A target gap between filled and empty levels among point defects in crystals that contain copper

A gap between filled and empty levels of 2.116 eV, within 0.050 eV, is wanted from one of 8 point defects in crystals that contain copper. Calculations with HISS in the unnamed code test the candidates one after another. From earlier calculations, the candidates have these distances to the site's neighbours:

| candidate | crystal structure | defect | mean distance to neighbours (Å) |
|---|---|---|---|
| CuAgHgSiSe4 | I-4 | Bi-doped, cell of 32 atoms | 2.832 |
| YCuO2 | R-3m | Ti-doped, cell of 28 atoms | 2.105 |
| CuCSN | R3m | 6.25% Cd | 2.326 |
| Ca3Zn2Cu2P4 | P-3m1 | Sb-doped, cell of 33 atoms | 2.521 |
| CuInS2 | I-42d | 25% Ga | 2.295 |
| Cu2ZnSnS4 | I-4 | Fe-doped, cell of 32 atoms | 2.364 |
| Cu2ZnSnSe4 | I-4 | Li-doped, cell of 32 atoms | 2.491 |
| Cu3PSe4 | I-42m | Sb-doped, cell of 40 atoms | 2.500 |

For point defects in crystals that contain copper, earlier results show that a larger distance to the site's neighbours mostly goes with a smaller gap between filled and empty levels. This guides the choice. The first candidate is Li-doped Cu2ZnSnSe4. Its gap between filled and empty levels comes out as 1.558 eV. Since the value is too low, the next candidate has a smaller distance to the site's neighbours. That is CuCSN with 6.25% Cd, with 2.326 Å. Its result is 1.439 eV. With CuCSN with 6.25% Cd, the value moved away from the target. So the distance to the site's neighbours does not settle the result by itself. We keep searching. Since the value is too low, the next candidate has a smaller distance to the site's neighbours. That is Ti-doped YCuO2, with 2.105 Å. Its result is 3.649 eV. The last two results, joined by a straight line, point to a distance to the site's neighbours of about 2.258 Å. Nearest among the remaining crystals is CuInS2 with 25% Ga, with 2.295 Å. Its result is 2.134 eV. The target was 2.116 eV, and this crystal meets it. We stop after four runs.